This part of the data set records a search for the share of Ga replaced by Al that brings the mean nearest-neighbour distance of Ga2In2AsP3 (R3m) to 2.4777 Å, to within 0.0009 Å, using calculations with GFN1-xTB in tblite 0.8.0. Runs can be carried out at 0, 25, 50, 75 and 100 % and at no other settings.

Starting at 75 %, the value obtained is 2.4640 Å. This is too low, and a single run does not show which way to move, so a second run is made at 25 %, which gives 2.4771 Å. This meets the target of 2.4777 Å within the tolerance, and the search stopped after two runs in total.